Search over strain along [110] under uniaxial stress for a chosen mean nearest-neighbour distance of GaCuS2 (I-42d)

Using HSE06 in VASP, I search for the strain along [110] under uniaxial stress that gives GaCuS2 (I-42d) a mean nearest-neighbour distance of 2.2890 Å, with a tolerance of 0.0006 Å. The workflow only runs at a fixed set of settings, so I can choose among -3, -2, -1 and 0 % and no other values.

Starting at 0 %, I get 2.2990 Å. The value so far is too high. Since stretching a crystal usually moves its atoms apart, I moved to -2 %, which gave 2.2893 Å. This result is close enough to the target of 2.2890 Å, and I end the search after two runs.